# Finding a specified defect formation energy among cadmium vacancies

Among 9 cadmium vacancies, we seek one whose defect formation energy equals 3.34 eV within 0.10 eV. The defect formation energy is computed with PBE in the unnamed code, for a single candidate per run.

The following table gives, for each candidate, the outward shift of the neighbours as found in earlier calculations.

```
candidate	crystal structure	defect	mean outward shift of neighbours (Å)
MgZn3Cd2O6	Cm	Cd vacancy (site 2 of 2), cell of 35 atoms	0.08
Cd3Ni3Au2	Pmmm	Cd vacancy (next to 4 Au, 4 Cd and 4 Ni), cell of 31 atoms	-0.06
ZnCd3O4	P-43m	Cd vacancy, cell of 31 atoms	0.19
In2CdO4	spinel	Cd vacancy, cell of 27 atoms	0.13
Cd4SeS3	Pmm2	Cd vacancy (next to 4 S), cell of 31 atoms	-0.03
ZnCdTe2	R3m	Cd vacancy, cell of 27 atoms	-0.28
Zn3CdO4	P3m1	Cd vacancy (site 2 of 2), cell of 47 atoms	0.06
MgCdS2	P3m1	Cd vacancy, cell of 35 atoms	-0.01
Cd2SnSe3	P-3m1	Cd vacancy, cell of 23 atoms	0.13
```

To guide the choice, we rely on a trend seen in earlier results for cadmium vacancies: where the outward shift of the neighbours is larger, the defect formation energy is mostly higher as well.

The first calculation, for the Cd vacancy in Zn3CdO4, gives 4.33 eV. We are above the target and go to a smaller outward shift of the neighbours: the calculation for the Cd vacancy in Cd4SeS3, with an outward shift of the neighbours of −0.03 Å, yields 3.95 eV. Since we are above the target, we move to a smaller outward shift of the neighbours. The Cd vacancy in Cd3Ni3Au2, at −0.06 Å, gives 0.57 eV. The search ends here without a match. The results so far and the rule that guided the search indicate that the wanted crystal should have an outward shift of the neighbours between −0.06 Å and −0.03 Å, but none of the untried candidates falls in that range. The closest result came from the Cd vacancy in Cd4SeS3, with 3.95 eV. In all, three runs were made.